Which of 13 crystals that contain tantalum has an effective hole mass of 1.73 mₑ, within 0.06 mₑ? The effective hole mass is calculated with PBEsol in the unnamed plane-wave code, one candidate at a time. The minimum direct gap of every candidate is known from previous calculations and is tabulated as follows.

| candidate | minimum direct gap (eV) |
|---|---|
| TaNbP2O10 (Pm) | 1.98 |
| YTaO4 (C2/c) | 4.17 |
| TaNbBi2O8 (P2) | 2.39 |
| YTaO4 (P2/c) | 4.45 |
| Li2TaNbO6 (R-3) | 2.99 |
| LuScTa2O8 (I-4m2) | 3.99 |
| Ca2TaN3 (C2/m) | 1.35 |
| Mg2TaSb3O12 (Cmm2) | 1.89 |
| TaAgS3 (R3c) | 0.88 |
| YScTa2O8 (Cm) | 3.89 |
| KLaTaBiO6 (P4mm) | 1.56 |
| Ta3VS10 (Pm) | 0.81 |
| Li2TaNbO6 (P4/mmm) | 2.07 |

Within crystals that contain tantalum, earlier data show that crystals with a larger minimum direct gap mostly also have a larger effective hole mass. This is used to direct the search. First, Ca2TaN3 is calculated, giving 0.51 mₑ. The result falls short of the target, so the search turns to a larger minimum direct gap. With YScTa2O8, whose minimum direct gap is 3.89 eV, the value is 2.70 mₑ. By a linear estimate from the last two results, the target corresponds to a minimum direct gap of about 2.76 eV. The nearest remaining candidate is Li2TaNbO6 (R-3), at 2.99 eV. It gives 1.70 mₑ. The crystal therefore meets the requirement, and the search stops after three runs.